Goal: find the pressure at which the maximum zone-centre phonon frequency without LO shift of LiInO (P4/mmm) equals 385.76 cm⁻¹ to within 2.00 cm⁻¹. Method: PBEsol calculations in VASP. For this question, the set of allowed settings is fixed: 0, 2.5, 5 and 7.5 GPa.

The first run, at 5 GPa, gives 378.69 cm⁻¹. Too low. A single run does not say which way to change the setting, so the next run is at 2.5 GPa. It gives 373.25 cm⁻¹.

The linear estimate from the last two runs is about 8.2 GPa. At 7.5 GPa, the nearest available setting, the result is 390.58 cm⁻¹. No available setting meets the tolerance. The settings 5 GPa and 7.5 GPa are neighbours, and the target of 385.76 cm⁻¹ falls between their results. Of these, 7.5 GPa comes closest, with 390.58 cm⁻¹. Linear interpolation between them places the target at about 6.5 GPa.